We search for the biaxial strain in the (0001) plane at which the mean nearest-neighbour distance of NiPSe3 (R-3) equals 2.2589 Å within 0.0010 Å, using r2SCAN+rVV10 in VASP 6.6.1. Runs can only be done at -1.5, -0.75, 0, +0.75 and +1.5 %. Nothing in between is available.

The first run, at +1.5 %, gives 2.2797 Å. The value so far is too high. Since stretching a crystal usually moves its atoms apart, the next run moves to +0.75 %, which gives 2.2746 Å. Joining the last two results by a straight line gives about -1.56 % for the target. At -1.5 %, the nearest setting, the result is 2.2596 Å. This lies within the tolerance, and the search ends.